# Finding the share of Pb replaced by Sn that gives PbTe (rock salt) a target transverse speed of sound

I searched for the share of Pb replaced by Sn at which the transverse speed of sound of PbTe (rock salt) comes to 1.630 km/s, with a tolerance of 0.010 km/s, running PET-OMAD-S in UPET. The only settings I can do runs at are 0, 25, 50, 75 and 100 %.

At 100 % the first calculation gives 1.812 km/s. With the first run placed at one end of the range of settings and its result too high, all remaining candidates lie on a single side. Among them, 50 % comes next, and it gives 1.678 km/s. A straight line through the last two runs reaches the target at about 32 %. The nearest setting I can use is 25 %, which gives 1.629 km/s. That meets the target within the tolerance, after three runs.